Which biaxial strain in the (001) plane gives Ag2S (Cmcm) a minimum direct gap of 1.034 eV, within 0.007 eV? We address this with PBEsol calculations in Quantum ESPRESSO 7.5. Calculations are available only at -2.4, -1.6, -0.8 and 0 %.

The first run, at 0 %, gives 0.949 eV. The opening run, at an extreme setting, returns too low a value. This leaves settings on one side only. With -1.6 %, the result is 1.032 eV. The target, 1.034 eV, is thus met within the tolerance. In total the search took two runs.